Adjusting the pressure to obtain the required mean nearest-neighbour distance in HfSnSe4 (P-3m1)

This section determines, by PBE+D3(BJ) calculations in VASP, the pressure that brings the mean nearest-neighbour distance of HfSnSe4 (P-3m1) to 2.684 Å with a tolerance of 0.002 Å. Runs may be carried out at 0, 1.5, 3 and 6 GPa, and at no other settings.

Run one is made at 0 GPa and gives 2.695 Å.

It is known that pressure usually brings the atoms closer together. With the present value too high, the search therefore moves to 3 GPa, which returns 2.673 Å.

On a linear estimate from the two most recent runs, the target lies near 1.5 GPa. A run at 1.5 GPa, the nearest available setting, gives 2.683 Å.

This is within tolerance of the target, so the search ends here.